At which pressure does the lattice parameter c of Zr5TaC4 (P3m1) reach 16.186 Å, within 0.009 Å? We answered this with calculations using r2SCAN in VASP. Calculations are available only at 0, 1.5, 3 and 4.5 GPa, so the answer is limited to these settings.

The first run, at 1.5 GPa, gives 16.298 Å.

It is known that pressure usually shortens the lattice parameters. As the value so far is too high, the search turned to 4.5 GPa, where the result was 16.183 Å. With this the target of 16.186 Å is met within the tolerance, and the search is complete.